The aim here is to find the pressure at which the density of LaNbSe4 (P-4m2) equals 6.072 g/cm³ to within 0.020 g/cm³. The calculations use PBEsol as implemented in SIESTA 5.4.2. Calculations are available only at 0, 1.5, 3 and 4.5 GPa.

The search starts at 3 GPa, where the result is 6.172 g/cm³.

So far the value is too high. It is known that pressure raises the density. The next run accordingly used 1.5 GPa and obtained 6.059 g/cm³. This meets the target 6.072 g/cm³ within the tolerance, and no further run is needed.